**Searching among crystals that contain germanium for a chosen band gap**

We look for a crystal with a band gap of 2.08 eV, within 0.08 eV, among 8 crystals that contain germanium, calculating one candidate after another with PBEsol in Quantum ESPRESSO. For each candidate, the mean nearest-neighbour distance has already been calculated. Those values are as follows.

| candidate | structure | mean nearest-neighbour distance (Å) |
|---|---|---|
| HfGeO4 | P6_3mc | 1.771 |
| Hf3Ge2 | P4/mbm | 2.682 |
| HfTiGe2O8 | Immm | 1.929 |
| Cs5RbAu2Ge8 | Pm | 2.929 |
| Mn3Ge | P6_3/mmc | 2.480 |
| ZrGeO3 | Pnma | 2.085 |
| ZnCo2Ge | Heusler | 2.446 |
| RuGe2 | I4/mmm | 2.641 |

Earlier results for crystals that contain germanium show that those with a larger mean nearest-neighbour distance mostly have a smaller band gap, which helps to guide the choice. First up is Cs5RbAu2Ge8: its band gap comes out at 0.88 eV. To bring the value up, the next choice has a smaller mean nearest-neighbour distance: Hf3Ge2, at 2.682 Å, giving 0.00 eV. Contrary to the rule of thumb, Hf3Ge2 takes us further from the target, a reminder that the mean nearest-neighbour distance is not the whole story. We carry on. Since the value is below the target, a crystal with a smaller mean nearest-neighbour distance comes next. ZrGeO3, whose mean nearest-neighbour distance is 2.085 Å, yields 2.08 eV. With that result, the search has found its crystal, after three runs.